**The strain along [111] under uniaxial stress that gives TaC (rock salt) a chosen mean nearest-neighbour distance**

The task is to find a strain along [111] under uniaxial stress for TaC (rock salt). At that strain along [111] under uniaxial stress, the mean nearest-neighbour distance should be 2.2198 Å, within 0.0005 Å. Calculations with PBEsol in VASP 6.6.1 answer this. The settings at which a calculation may be performed are restricted to -1.5, -0.75, 0, +0.75 and +1.5 %.

A first calculation at 0 % gives 2.2218 Å. So far the result was too high. It is known that stretching a crystal usually moves its atoms apart. That pointed to −1.5 % as the next setting. The run gave 2.2173 Å.

A linear estimate puts the target near −0.67 %. The nearest setting available is −0.75 %. There the result is 2.2195 Å. This result is within the tolerance. In total the search used three runs.

The table below lists every run. The runs appear in the order in which they were made.

```
strain (%)  mean nearest-neighbour distance (Å)
0                                        2.2218
−1.5                                     2.2173
−0.75                                    2.2195
```